The strain along [100] under uniaxial stress that gives BiSb3Te3S3 (R3m) a chosen band gap

This entry finds the strain along [100] under uniaxial stress at which the band gap of BiSb3Te3S3 (R3m) reaches 0.197 eV, within 0.006 eV. Calculations with PBE+D3(BJ) in VASP supply each value. Only the settings -3, -2, -1 and 0 % are available for this search.

The initial setting is 0 %, and the result is 0.313 eV. The first result, from a setting at the end of the range, lies above the target. The remaining settings all lie on one side, and the search picks −1 % from them. This run returns 0.308 eV. The last step moved the right way but not far enough, so the next run goes further, to −2 %. It gives 0.293 eV. The step went the right way and stopped short, so the run at −3 %, further along, follows and gives 0.198 eV. This result is close enough to 0.197 eV, and the search ends after four runs.

For reference, the table lists each run in the order in which it was performed.

| strain (%) | band gap (eV) |
|---|---|
| 0 | 0.313 |
| −1 | 0.308 |
| −2 | 0.293 |
| −3 | 0.198 |